**Matching a desired effective hole mass within a set of single layers**

In this example we ask which of 15 single layers has an effective hole mass of 1.90 mₑ, within 0.07 mₑ. The effective hole mass is calculated for one candidate at a time, using PBEsol in VASP 6.6.1.

The table below lists the minimum direct gap of each candidate, as known from earlier calculations.

```
candidate      minimum direct gap (eV)
KBiCl4                             2.9
Ga3As3H2                           0.7
W2MoTe6                            1.2
Hf2SnS6                            1.5
AlGaIn2Te2Se2                      1.2
GeSnBi4Se8                         0.9
Ga3H2N3                            1.4
GaIn2Sb3Se9                        0.9
BiSb5Te7Se2                        0.8
In4TeSe2S                          1.3
PbTiO3                             3.1
Ga3P3H2                            1.3
ZrTe2I2                            1.0
Ta2BiAsS4O4                        2.2
Sc5BiTe7Se2                        0.5
```

To choose among the candidates, we can draw on earlier results for single layers. In these, crystals with a larger minimum direct gap mostly have a larger effective hole mass.

For the first run we choose W2MoTe6, and obtain 0.50 mₑ. The result falls short of the target. Following the rule of thumb, we move to a larger minimum direct gap and calculate Ta2BiAsS4O4, whose minimum direct gap is 2.2 eV. The result is 0.34 mₑ. The result for Ta2BiAsS4O4 has moved away from the target, contrary to the rule of thumb. This shows that the minimum direct gap is not the only factor that matters. Since the value is too low, the next candidate should have a larger minimum direct gap. We take PbTiO3 (3.1 eV) and find 1.89 mₑ. This is the crystal we were looking for, and the search ends here after three runs.